Finding the share of Ga replaced by In that gives GaAlP2 (R3m) a chosen maximum zone-centre vibration frequency

The question now is at which share of Ga replaced by In the maximum zone-centre vibration frequency of GaAlP2 (R3m) reaches 442.7 cm⁻¹, to within 2.0 cm⁻¹. I answer it with PET-OMat-S+D3(BJ) calculations in UPET. My calculations are limited to the following settings: 0, 33.3, 66.7 and 100 %.

At 100 % I obtain 424.1 cm⁻¹. My first run used a setting at one end of the range, and the value came out too low. That leaves settings on one side only, so I try 66.7 % next, which gives 426.3 cm⁻¹. That moved in the right direction, though not far enough. The next run is at 33.3 %, further on, and gives 439.0 cm⁻¹. Right direction, too small a step. Moving on to 0 %, I find 448.8 cm⁻¹. I cannot reach 442.7 cm⁻¹ with the settings available. The neighbours 0 % and 33.3 % bracket it without either being within the tolerance. My best choice is 33.3 %, with 439.0 cm⁻¹, and a straight line between the two results suggests about 21 %.